At which biaxial strain in the (0001) plane does the band gap of CdTe (wurtzite) reach 0.48 eV, within 0.01 eV? Calculations with PBE in GPAW answer this. Calculations can be run only at the settings 0, +1, +2 and +3 %, so the answer has to be taken from among these values.

The first run, at +2 %, gives 0.55 eV.

This is too high. With only one run, the direction is not yet known, so a second run is made at +3 %. It gives 0.48 eV. Since this falls within the tolerance, the search is complete after two runs.